## Tuning the Debye temperature of LiMgAs (half-Heusler) by share of As replaced by Bi

This memo records a search for the share of As replaced by Bi at which LiMgAs (half-Heusler) reaches a Debye temperature of 354.00 K, give or take 10.00 K. All runs use PBEsol in VASP 6.6.1. My runs are limited to 0, 25, 50, 75 and 100 %.

My first setting was 75 %, which gives 264.67 K. That is too low, and one run does not tell me which direction to go, so I tried 50 % next. It gives 303.06 K. A straight line through the last two runs reaches the target at about 17 %. The nearest available setting is 25 %, which gives 354.07 K. The result is within tolerance of the target, so no further runs are needed. Total: three runs.

For reference, I have collected all runs in the table that follows, in the order in which they were made.

```
share replaced (%)  elastic Debye temperature (K)
75                                         264.67
50                                         303.06
25                                         354.07
```